Calculations with LDA in CP2K 2026.2 tell us at which pressure the density of states near the Fermi level of FeBN2 (P-3m1) equals 0.423 states/eV per atom within 0.005 states/eV per atom. The available runs use 0, 2, 4 and 8 GPa, and nothing lies in between.

A first run at 0 GPa returns 0.319 states/eV per atom. The search starts at the end of the available range, but the value there is too low. As a result, every remaining candidate lies on one side, and 2 GPa comes next. It yields 0.342 states/eV per atom. The last two runs, joined by a straight line, point to about 9.0 GPa. At 8 GPa, the nearest available setting, we find 0.425 states/eV per atom. The search ends here, since the result matches 0.423 states/eV per atom within the tolerance.